## Selecting one of the crystals that contain zirconium by its elastic constant C11

Among 13 crystals that contain zirconium, I looked for one with an elastic constant C11 of 324.2 GPa within 7.0 GPa, calculating the elastic constant C11 with PET-OMat-S in UPET for one candidate at a time. The formation energy of every candidate is known from earlier calculations and is given in the following table.

<table>
<tr><th>candidate</th><th>structure</th><th>formation energy (eV/atom)</th></tr>
<tr><td>ZrWSi2</td><td>P-6m2</td><td>-0.2079</td></tr>
<tr><td>ZrMo2CN2</td><td>I4/mmm</td><td>-0.4681</td></tr>
<tr><td>CeZrNi4</td><td>F-43m</td><td>-0.3481</td></tr>
<tr><td>Zr2Co2SbP</td><td>R3m</td><td>-0.8381</td></tr>
<tr><td>ZrZnCu2S4</td><td>I-4</td><td>-0.8027</td></tr>
<tr><td>Zr3CN</td><td>R3m</td><td>-1.1465</td></tr>
<tr><td>Zr5SnN8</td><td>F-43m</td><td>-1.3058</td></tr>
<tr><td>Zr3Nb3SnSb</td><td>R3</td><td>-0.2665</td></tr>
<tr><td>Zr2NbC</td><td>P6_3/mmc</td><td>-0.3510</td></tr>
<tr><td>ZrPtRuSi2</td><td>I-4m2</td><td>-0.8557</td></tr>
<tr><td>Zr6ZnNi</td><td>Pm-3</td><td>-0.0897</td></tr>
<tr><td>CaZrPd6B</td><td>P4mm</td><td>-0.6641</td></tr>
<tr><td>ZrHf2B2C</td><td>P3m1</td><td>-0.5966</td></tr>
</table>

Earlier results for crystals that contain zirconium show that those with a higher formation energy mostly have a lower elastic constant C11. I used this trend to guide the choice of candidates. The search opened with CeZrNi4, which yielded 175.3 GPa. This is too low, so I turned to a crystal with a lower formation energy: Zr3CN, whose formation energy is -1.1465 eV/atom. It gave 327.0 GPa. This matches the target of 324.2 GPa within the tolerance, so the search ended here after two runs.